Finding the share of Bi replaced by Sb that gives Bi2Se3 (single layer) the wanted ionisation energy

This section looks for the share of Bi replaced by Sb that brings the ionisation energy of Bi2Se3 (single layer) to 6.373 eV within 0.030 eV. Each run is an HSE06+D3(BJ) calculation in VASP 6.6.1. Structure relaxation was done beforehand, using PBEsol. The settings we are able to run are 0, 16.7, 66.7, 83.3 and 100 %, and no others.

At 100 %, our first calculation gives 5.744 eV. The first run, at the outermost setting, gave a value that is too low. With that, the search can only move in one direction. Next comes 66.7 %, with a result of 5.811 eV.

Since the last step went the right way without reaching the target, we try 0 %, further on, which gives 6.374 eV. That falls within the tolerance, so the search is finished. Between the runs, an interpolation puts exactly 6.373 eV at roughly 0.1 %.